This search looks for a crystal with a maximum atomic spin moment of 3.30 μB, within 0.10 μB, among 10 crystals of space group Pm-3m. Each candidate in turn gets an r2SCAN calculation in VASP 6.6.1. Earlier calculations give the volume per atom of each candidate, as listed below.

```
candidate    volume per atom (Å³)
Sc3MnS4                      17.6
Mg3NiO4                       9.1
Fe3RhN                       11.3
MnAlCo2                      11.5
CeB6                         10.0
Sm3InN                       25.0
Mn4Co8PbSb3                  13.5
Mn3AlC                       12.4
ScMn3S4                      17.6
Ti3CrN4                       9.4
```

The choice follows a trend in earlier results for crystals of space group Pm-3m: where the volume per atom is larger, the maximum atomic spin moment is mostly larger as well.

1. The first candidate is Sm3InN, with a maximum atomic spin moment of 5.25 μB.
2. To bring the result down toward the target, we choose a smaller volume per atom: ScMn3S4 with 17.6 Å³, giving 4.38 μB.
3. This is too high, so the next candidate has a smaller volume per atom: Mn4Co8PbSb3, at 13.5 Å³. It gives 3.63 μB.
4. Joining the last two results by a straight line gives a volume per atom of roughly 11.7 Å³. We take MnAlCo2 (11.5 Å³), the nearest candidate left, and obtain 3.22 μB.

That identifies the crystal in question, which ends the search after four runs.